## Screening crystals that contain selenium by refractive index

This part records a search among 10 crystals that contain selenium for a refractive index of 2.11, within 0.02. Each candidate was calculated on its own with PBEsol in the unnamed plane-wave code.

Here are the candidates with their band gap, as found in earlier calculations:

| candidate | structure | band gap (eV) |
|---|---|---|
| Mg2Zn2CdSe5 | I-4m2 | 1.36 |
| Zn2AlAgSeS3 | Cm | 1.61 |
| ZnH4SeN2 | P2_1 | 2.43 |
| Li2Ga2SeS3 | C2 | 2.74 |
| GeSe2 | I-42d | 1.34 |
| ZnPbSeS | R3m | 0.76 |
| AlSe | Pnnm | 1.48 |
| MgZn5Se6 | Pmm2 | 1.39 |
| Mg3ZnTe2Se2 | C2 | 1.95 |
| AlPSe2S2 | C2 | 1.47 |

For crystals that contain selenium, the earlier data suggest a pattern: the band gap and the refractive index mostly move in opposite directions. So when I needed a lower refractive index, I looked at candidates with a larger band gap.

The search began with AlSe, which gave a refractive index of 2.65. The result was above the target, so the next run was ZnH4SeN2, with its larger band gap of 2.43 eV. It gave 2.11. The value is close enough to 2.11, so this crystal is the one I wanted, found after two runs.